The aim is to find, among 9 crystals of space group Cm that contain selenium, a crystal whose Young's modulus is 44.4 GPa, to within 2.0 GPa. Candidates are calculated one after the other using PET-OMat-S in UPET 0.3.1.

From earlier calculations, the candidates have the following values of volume per atom.

| candidate | volume per atom (Å³) |
|---|---|
| MgZn2CdSe2S2 | 24.125 |
| Cd6Te2SeS3 | 29.917 |
| Zn3HgSe2S2 | 23.486 |
| Cu2AuAsSeS3 | 20.848 |
| Ir3Te5Se | 23.889 |
| Ag2As2Se3S3 | 25.670 |
| Zn5Te2Se2S | 25.126 |
| Ge6SnTe6Se | 28.512 |
| Cs3K9Zn2Se8 | 35.640 |

Earlier results for crystals of space group Cm that contain selenium show that those with a larger volume per atom mostly have a lower Young's modulus, which helps guide the choice.

1. A first calculation for Ir3Te5Se yields a Young's modulus of 108.0 GPa.
2. That is above the target. Next comes Cs3K9Zn2Se8, with a larger volume per atom of 35.640 Å³, and it gives 21.4 GPa.
3. The value falls short, so the search turns to Cd6Te2SeS3, whose volume per atom is smaller at 29.917 Å³. Its result is 39.3 GPa.
4. A straight line through the last two results puts the target at a volume per atom of about 28.286 Å³. Of the candidates left, Ge6SnTe6Se comes nearest, at 28.512 Å³, and gives 45.7 GPa.

This is the crystal that was being looked for, so the search ends here.